We search for the pressure that gives WMoO6 (P4mm) a volume per atom of 14.19 Å³ within 0.03 Å³. The volume per atom is calculated with PBE in GPAW. Only the settings 0, 1.5, 3, 4.5 and 6 GPa are available for calculation.

The first run, at 0 GPa, gives 14.44 Å³. The last result was too high. The relevant physical fact is that pressure lowers the volume per atom. Accordingly, 1.5 GPa was chosen next. This run gave 14.21 Å³. The deviation from 14.19 Å³ is within the tolerance. In total, the search took two runs.